**Choice of a crystal with a prescribed volume per atom from crystals of space group Pm-3m**

The question here is which of 9 crystals of space group Pm-3m has a volume per atom of 30.659 Å³, within 0.800 Å³. I calculated the volume per atom for one candidate at a time with PET-OMAD-S in UPET 0.3.1.

The mean atomic mass of each candidate is already known and is listed below.

| candidate | mean atomic mass (u) |
|---|---|
| CaCd3F8 | 44.11 |
| Te | 127.60 |
| Li4BrCl3 | 26.75 |
| CaPb3Te4 | 146.51 |
| Cd3PbS4 | 84.08 |
| Li4I3Br | 61.05 |
| Bi | 208.98 |
| BaPb3Te4 | 158.67 |
| HfTi3CN3 | 47.02 |

Earlier results show a tendency among crystals of space group Pm-3m: a higher mean atomic mass mostly goes with a larger volume per atom. This served as a guide for the choice.

1. I began with Bi, which gave 33.335 Å³.
2. As the result was above the target, the next candidate needed a lower mean atomic mass. BaPb3Te4, with 158.67 u, gave 35.783 Å³.
3. The result for BaPb3Te4 moved away from the target, against the rule of thumb, so the mean atomic mass is not all that counts. As the result was above the target, the next candidate needed a lower mean atomic mass. Te, with 127.60 u, gave 31.120 Å³.

With this result inside the tolerance, this crystal is the one sought, found after three runs.